### Which biaxial strain in the (11-20) plane gives SiGe6Sn (R3m) the wanted mean nearest-neighbour distance

Question: at which biaxial strain in the (11-20) plane does the mean nearest-neighbour distance of SiGe6Sn (R3m) reach 2.510 Å, within 0.002 Å? Calculations with GFN1-xTB in tblite answer it. Runs are available only at -1, 0, +1 and +2 %.

Starting at 0 % gives 2.488 Å.

Current value: too low. It is known that stretching a crystal usually moves its atoms apart. That points to +2 %, which gives 2.509 Å. That is close enough to 2.510 Å. Search done after two runs.